In this protocol the minimum direct gap of 17 crystals that contain tellurium is calculated one crystal after the other with TASK in VASP 6.6.1 until one of them reaches 4.558 eV within 0.200 eV. The geometries entering the calculations had been obtained earlier by relaxation with r2SCAN. The candidates are listed below together with their mean atomic mass, which is known beforehand.

| candidate | mean atomic mass (u) |
|---|---|
| ZrRuTe (half-Heusler) | 106.6 |
| BeCdTeSe (Pmm2) | 82.0 |
| ZnCdHgTe3 (Imm2) | 126.9 |
| Mg2GaCuTe4 (I-42m) | 86.5 |
| Ge3TeSe2 (C2/c) | 83.9 |
| TeSeO6 (R-3) | 37.8 |
| Na2HgSnTe2S2 (Fmm2) | 85.6 |
| HfRuTe (half-Heusler) | 135.7 |
| K2HgSnTe2S2 (Fmm2) | 89.6 |
| Mg2TeSe (I-42d) | 63.8 |
| CdHgTeSe (Pmm2) | 129.9 |
| Au2HgSnTe2S2 (Fmm2) | 129.1 |
| Zn2TeSe (I-42d) | 84.3 |
| MgTe (zinc blende) | 76.0 |
| WTeO6 (R-3) | 50.9 |
| Mg2AlAgTe4 (I-42m) | 86.7 |
| LiGaTe2 (P3m1) | 83.0 |

In earlier results for crystals that contain tellurium, those with a higher mean atomic mass have mostly shown a smaller minimum direct gap, and the selection of candidates relies on this.

The first candidate is Mg2AlAgTe4, for which the minimum direct gap comes out as 3.314 eV. This is too low, so the next candidate should have a lower mean atomic mass. We choose Mg2TeSe, whose mean atomic mass is 63.8 u, and obtain 4.467 eV. With this value inside the tolerance, the crystal sought has been found, and the search ends after two runs.